**Minimum direct gap of K2PdC2 (P-3m1) as a function of strain along [0001] under uniaxial stress**

Target: a minimum direct gap of 3.28 eV ± 0.01 eV for K2PdC2 (P-3m1). Parameter varied: strain along [0001] under uniaxial stress. Method: GLLB-SC, GPAW 26.7.0. The structures used here come from an earlier relaxation carried out with PBEsol. The protocol allows calculations at 0, +0.5, +1 and +1.5 % and at no intermediate or further settings.

Run 1, at 0 %, gives 3.22 eV.
Since the result at the extreme setting was already too low, the search continues on the one remaining side with +1 %, which gives 3.34 eV.
Estimate (straight line through the last two runs): about +0.50 %. Next run at +0.5 %, nearest available. Result: 3.28 eV.
This meets the target of 3.28 eV: at +0.5 % the result is 3.28 eV, after three runs in all.